**Target mean nearest-neighbour distance for InP (zinc blende) and the biaxial strain in the (001) plane that yields it**

Question: at which biaxial strain in the (001) plane does the mean nearest-neighbour distance of InP (zinc blende) reach 2.589 Å, within 0.001 Å? Calculations with PBE in Quantum ESPRESSO 7.5 answer it. Runs are available only at -0.5, 0, +0.5 and +1 %.

The first run is at +0.5 %. It gives 2.585 Å. The value so far is too low. Since stretching a crystal usually moves its atoms apart, the next setting is +1 %. It gives 2.589 Å. That is close enough to 2.589 Å. Search done after two runs.